The task is to find the biaxial strain in the (0001) plane at which the volume per atom of ZnSe (wurtzite) reaches 22.26 Å³, within 0.05 Å³. This is answered by calculations with PET-OMAD-S+D3(BJ) in UPET. Calculations can be carried out only at the following settings: 0, +1, +2 and +3 %.

At 0 %, the first calculation yields 21.67 Å³. The current value is too low. It is known that stretching a crystal usually gives it more volume, so the search continues with +2 %, which yields 22.27 Å³. The result agrees with the target of 22.26 Å³ within the tolerance, so the search is complete after two runs. If interpolated between the runs, the setting for exactly 22.26 Å³ is about +1.97 %.